# Search among films with (100) faces by ionisation energy

An ionisation energy of 8.478 eV, within 0.200 eV, is the target for a search among 9 films with (100) faces. Each candidate is calculated in turn with HSE06@PBE in GPAW. Before these calculations, the structures were relaxed with PBE. The table below lists the band gap of each candidate, taken from earlier calculations.

```
candidate     crystal structure              film  band gap (eV)
YTaO4(100)                I-4m2             8.0 Å          5.406
SiGeO4(100)                P2_1             4.4 Å          6.134
MgO(100)               P4_2/mnm            13.9 Å          4.502
SiGe4(100)                 C2/m  17.4 Å, H-capped          1.187
Al2O3(100)                 C2/m            17.4 Å          6.042
MgTa2O6(100)           P4_2/mnm             9.5 Å          5.082
SrAgSeF(100)             P4/nmm             4.2 Å          1.949
AlGaO3(100)                C2/m            17.7 Å          4.764
ZrO2(100)                Pca2_1            13.3 Å          5.498
```

Among films with (100) faces, a larger band gap has mostly gone with a higher ionisation energy in earlier results. The choice of candidate is guided by this. For AlGaO3(100), the first candidate, an ionisation energy of 8.199 eV is obtained. As the last value lies below the target, YTaO4(100), with a larger band gap of 5.406 eV, follows. It yields 7.791 eV. Contrary to the rule of thumb, the value for YTaO4(100) lies further from the target. The band gap is therefore not the only factor, and the search goes on. With the result too low, SiGeO4(100) is calculated next, as its band gap of 6.134 eV is larger. The value obtained is 9.735 eV. A straight line through the last two results puts the target at a band gap of about 5.663 eV. Of the remaining candidates, ZrO2(100) comes nearest (5.498 eV) and gives 8.436 eV. This result is close enough to 8.478 eV, and the crystal is taken as the one sought. In total, four runs were made.